# Search of crystals of three elements for a specified value of effective hole mass

Among 9 crystals of three elements, which one has an effective hole mass of 5.2 mₑ, to within 0.2 mₑ? Candidates are calculated one after the other with PBE+U in VASP 6.6.1. The geometries were taken from an earlier relaxation carried out with PBEsol.

For all candidates, the band gap has already been calculated. The values are collected below.

| candidate | band gap (eV) |
|---|---|
| W3MoSe12 (P4) | 0.37 |
| GaFe3O6 (R3) | 2.03 |
| W3MoS12 (P4) | 0.90 |
| HfZnO3 (R32) | 3.76 |
| MgCoF4 (Cmmm) | 3.88 |
| CrBiO3 (R32) | 1.23 |
| Zn3CdO4 (Amm2) | 0.87 |
| CdZnS2 (P3m1) | 1.49 |
| Ca3ZnF8 (Cmmm) | 6.31 |

The selection of candidates is guided by earlier results for crystals of three elements, in which a larger band gap mostly goes with a larger effective hole mass.

The search begins with HfZnO3. Its effective hole mass is calculated to be 2.0 mₑ. As the result is too low, a candidate with a larger band gap is taken next. For Ca3ZnF8 (6.31 eV), the calculation gives 5.2 mₑ. This crystal is therefore the one sought, and the search ends after two runs.